For Cs2SrV4O12 (P4/mmm), the density should come to 3.46 g/cm³, within 0.01 g/cm³. Calculations with r2SCAN in VASP 6.6.1 determine the strain along [001] under uniaxial stress needed. Calculations are available only at the following settings: -3, -1.5, 0, +1.5 and +3 %.

Starting at 0 %, the run gives 3.52 g/cm³.

The value so far is too high. Since stretching a crystal usually lowers its density, the next run moves to +3 %, which gives 3.46 g/cm³.

With this value inside the tolerance, no further runs are needed.